One candidate at a time, MS2 calculations in GPAW 26.7.0 are used to find which of 14 crystals that contain indium reaches a band gap of 0.780 eV, to within 0.060 eV. Geometries: relaxed earlier with LDA. The candidates are listed with their known mean atomic masses:

| candidate | structure | mean atomic mass (u) |
|---|---|---|
| GaInN2 | P3m1 | 53.14 |
| GaIn3Te4 | I422 | 115.57 |
| GaInSbAs | P3m1 | 95.31 |
| In3AsP2 | I-4m2 | 80.22 |
| GaInTe2 | R-3m | 109.94 |
| GaInAsP | P3m1 | 72.61 |
| InBSbP | P3m1 | 69.59 |
| YScInN3 | Imm2 | 48.45 |
| GaInCd3SnO8 | Cm | 54.89 |
| GaInAsN | P3m1 | 68.37 |
| In2BiSb | P-4m2 | 140.09 |
| GaInB2Sb2P2 | P3m1 | 63.95 |
| Al2GaInS6 | Cm | 43.09 |
| GaInN2 | Pmn2_1 | 53.14 |

Earlier results for crystals that contain indium show that those with a higher mean atomic mass mostly have a smaller band gap. This trend, which holds for crystals that contain indium, was used to guide the choice.

For GaInTe2, taken first, the band gap is found to be 0.000 eV.

Since the result is too low, In3AsP2 follows, its mean atomic mass being lower at 80.22 u. It gives 0.806 eV.

This crystal is the one sought, and the search ends here.